**Which of the crystals of space group Pm has the minimum direct gap we want?**

Which of 8 crystals of space group Pm has a minimum direct gap of 2.82 eV, within 0.10 eV? Calculations with LAK in VASP 6.6.1, one candidate at a time, can find out. The structures themselves come from an earlier relaxation with PBE.

Known values of mean atomic mass for all candidates are collected below.

```
candidate,mean atomic mass (u)
Si2Ge3SnN8,36.06
HfWO5,63.19
YAl2BN4,26.21
SiGeSn,73.14
Al4Ga4P3N5,34.36
Al2GaBN4,23.82
MgZnO2,30.42
Cs2SnPbBr3Cl3,93.78
```

Earlier results for crystals of space group Pm show that those with a higher mean atomic mass mostly have a smaller minimum direct gap, which helps guide the choice.

The first candidate is SiGeSn, and its minimum direct gap comes out as 0.44 eV.

Since the value is below the target, MgZnO2 follows, its mean atomic mass of 30.42 u being lower. It returns 2.35 eV.

Below the target, then. Next in line is Al2GaBN4, chosen for its lower mean atomic mass of 23.82 u, and it gives 4.45 eV.

The last two points suggest, along a straight line, a mean atomic mass near 28.94 u. Among those left, YAl2BN4 is closest at 26.21 u, and its result is 2.82 eV.

This crystal fits, and the search ends here.